Choosing the share of Zn replaced by Mg that gives ZnF2 (rutile) a wanted lattice parameter c

Here the task is to find which share of Zn replaced by Mg gives ZnF2 (rutile) a lattice parameter c of 3.078 Å, within 0.004 Å, and PBEsol calculations in VASP 6.6.1 do the work. Now, runs can be done at 0, 25, 50, 75 and 100 %, but not at any other setting.

Our opening run at 25 % yields 3.119 Å. Too high, but one run alone doesn't show the direction, so we try 75 % next and get 3.077 Å. This lands close enough to 3.078 Å, so we are done after two runs. Between the runs, an interpolation puts the exact value of 3.078 Å at about 73.8 %.